At what share of Se replaced by S does GeSe (Pnma) have a lattice parameter a of 10.72 Å, within 0.02 Å? r2SCAN+rVV10 runs in the unnamed plane-wave code are used to find out. At 0, 25, 50, 75 and 100 % a run is possible, and at no other setting.

The first run, at 0 %, gives 10.97 Å.

Already at an end of the range, the first run gave a value that is too high. That leaves settings on one side only. Next is 50 %, which gives 10.75 Å.

That step moved toward the target, not far enough. A run at 100 % yields 10.58 Å.

Results at 50 % and 100 % bracket the target. The next run is at 75 %, in between, giving 10.66 Å.

The search ends without a match. Between the neighbouring settings 50 % and 75 % the target of 10.72 Å is crossed, yet both results miss the tolerance. 50 % comes closest, at 10.75 Å. Linear interpolation puts the target near 58 %.

The table gives every run, in order of execution.

| share replaced (%) | a (Å) |
|---|---|
| 0 | 10.97 |
| 50 | 10.75 |
| 100 | 10.58 |
| 75 | 10.66 |